# Matching a target electron affinity within single layers

Search among 14 single layers for an electron affinity of 2.0 eV within 0.1 eV, calculating one candidate at a time with r2SCAN+rVV10 in VASP 6.6.1. Structures were relaxed beforehand with PBEsol.

Band gap for each candidate, from earlier calculations:

| candidate | band gap (eV) |
|---|---|
| ZrHf2Ti2S10 | 0.87 |
| BiAsN2F2 | 2.81 |
| BiSbS3 | 0.98 |
| CoPS4 | 1.14 |
| TaNbSe2S2I4 | 1.61 |
| In2Se3 | 0.74 |
| HfPtS4 | 1.51 |
| SnPbO2 | 2.90 |
| CdSe | 0.74 |
| ZrHfS4 | 1.43 |
| ZrSnS4 | 1.66 |
| ZrSn2S6 | 1.32 |
| HfPtSe4 | 0.83 |
| Mn2AsPO6 | 1.90 |

The choice is guided by earlier results for single layers: where the band gap is larger, the electron affinity is mostly smaller.

Run 1 is CdSe, with electron affinity at 4.5 eV. This is too high, so a crystal with a larger band gap is taken next: Mn2AsPO6, whose band gap is 1.90 eV. It gives 3.0 eV. Linear estimate from the last two results: band gap about 2.67 eV. Closest remaining is BiAsN2F2, at 2.81 eV, giving 3.4 eV. With BiAsN2F2 the result moved away from the target. So band gap is not all that counts, and the search continues. To bring the result down, SnPbO2 was tried, having a larger band gap of 2.90 eV. It gives 2.0 eV. This crystal meets the target of 2.0 eV within tolerance. Search ends.